## Screening crystals that contain chromium for a target maximum atomic spin moment

We seek a crystal with a maximum atomic spin moment of 2.739 μB, within 0.050 μB, among 13 crystals that contain chromium. Each candidate is calculated in turn with r2SCAN, using VASP 6.6.1. Earlier calculations give the volume per atom of each candidate. The values are listed below.

| candidate | structure | volume per atom (Å³) |
|---|---|---|
| CrB2 | P6/mmm | 7.870 |
| Ca2Cr2O5 | P4/mmm | 11.896 |
| CrCo2Se4 | C2/m | 17.622 |
| CrSb | NiAs type | 21.137 |
| CrAgO2 | C2/m | 11.931 |
| HfTi5Cr2N8 | I4/mmm | 9.727 |
| Cr4Se3S3 | R3 | 18.584 |
| Cr2FeS4 | spinel | 17.583 |
| Cs2CrF6 | Fm-3m | 19.714 |
| Ti4CrN5 | I4/m | 9.433 |
| MnCrTe2 | P4/mmm | 24.364 |
| NbCrO4 | Cmcm | 12.553 |
| CrSi2 | fluorite | 15.434 |

In crystals that contain chromium, the maximum atomic spin moment has mostly increased with the volume per atom in earlier results. The search relies on this tendency when choosing candidates. First, NbCrO4 is examined. Its maximum atomic spin moment is 2.844 μB. The target lies below this value. The next crystal should have a smaller volume per atom, and Ca2Cr2O5, at 11.896 Å³, is chosen. Its result is 2.761 μB. This crystal is therefore the one sought, and the search ends.